This memo tracks a search: for Ti2CoCu (P4/mmm), what strain along [100] under uniaxial stress brings the Fermi velocity to 2.613 ×10⁵ m/s within 0.010 ×10⁵ m/s? Each run uses PBE in VASP. Structural relaxation was done separately and earlier, with PBEsol. The choice is restricted to the settings we can actually run, which are -2, -1, 0, +1 and +2 %.

The first run, at 0 %, gives 2.744 ×10⁵ m/s.

That is too high, and one run does not show which way to move, so the second run goes at +2 %. It gives 2.611 ×10⁵ m/s.

Good enough: it is inside the tolerance band around 2.613 ×10⁵ m/s, so no further runs are needed.